Task: find the biaxial strain in the (001) plane at which TiMoSi3Ge (C2) has a volume per atom of 13.62 Å³ (tolerance 0.02 Å³). Calculations are run with PBEsol in VASP. The available settings are limited to -2.25, -1.5, -0.75 and 0 %.

Starting at 0 %, a value of 13.93 Å³ is found. Result so far: too high. It is known that stretching a crystal usually gives it more volume. Accordingly, -0.75 % was run next and gave 13.78 Å³. The linear estimate is about -1.55 %. Nearest setting: -1.5 %. Result: 13.63 Å³. The result lies within the tolerance of the target, so the search was ended after three runs.